Finding the biaxial strain in the (001) plane that gives Si6SnC7 (I-4m2) the wanted strain normal to the plane

Using UPET with PET-OMat-S, I searched for the biaxial strain in the (001) plane at which the strain normal to the plane of Si6SnC7 (I-4m2) comes to −0.67 %, within 0.10 %. For this check, the available settings are -2, -1, +1 and +2 %, so the answer has to come from one of those.

At +2 % the result is −1.38 %. A crystal that is stretched in a plane usually gets thinner across it. Given that the value is too low, −1 % is the sensible next setting, and it gives 0.67 %. Drawing a straight line through the last two results puts the target near +1.0 %. I ran the nearest setting, +1 %, and got −0.68 %. This one is inside the tolerance, and the search ends with three runs.